The search covers 11 crystals that contain oxygen and stops at one whose formation energy is −2.0299 eV/atom, within 0.0300 eV/atom. Calculations use RPBE+D3 in VASP, one candidate per run.

Already known for every candidate is the mean atomic mass, listed here:

| candidate | structure | mean atomic mass (u) |
|---|---|---|
| In2O3 | R-3 | 55.53 |
| SnSiO4 | C2 | 35.13 |
| SnO2 | P6_222 | 50.24 |
| SnO2 | C222_1 | 50.24 |
| AlGaIn2O6 | P-6m2 | 42.23 |
| SiGeO4 | C2 | 27.45 |
| In2O3 | R-3c | 55.53 |
| In2O3 | R3m | 55.53 |
| Si2GeSnO8 | P1 | 31.29 |
| SnO2 | P3_221 | 50.24 |
| ZnCdSn2O6 | R3 | 51.12 |

In crystals that contain oxygen, the formation energy is mostly higher when the mean atomic mass is higher, as earlier results show. The search uses this trend to pick candidates.

The search starts with SnO2 (P6_222), which gives −1.1786 eV/atom. The result lies above the target. Next is SiGeO4, whose mean atomic mass of 27.45 u is lower, and the calculation gives −2.0818 eV/atom. The linear estimate from the last two results is a mean atomic mass of about 28.76 u. The closest remaining candidate is Si2GeSnO8, with 31.29 u. It gives −2.0275 eV/atom. This crystal is the one that was looked for, and the search ends after three runs.